The question here is at which biaxial strain in the (001) plane the volume per atom of Ti3VSi2Ge2 (Pmmm) reaches 14.51 Å³, within 0.03 Å³. We answer it with PET-MAD-S 1.6 calculations in UPET. Only the settings -1.6, -0.8, 0, +0.8 and +1.6 % were available for the runs.

At 0 %, the starting point, the result is 14.81 Å³. Because stretching a crystal usually gives it more volume, a result that is too high tells us which side of the range to try next. We therefore choose −0.8 % and obtain 14.66 Å³. From a straight line through the latest two values, the target falls at roughly −1.60 %. Running the nearest setting, −1.6 %, gives 14.52 Å³. The search is therefore complete after three runs.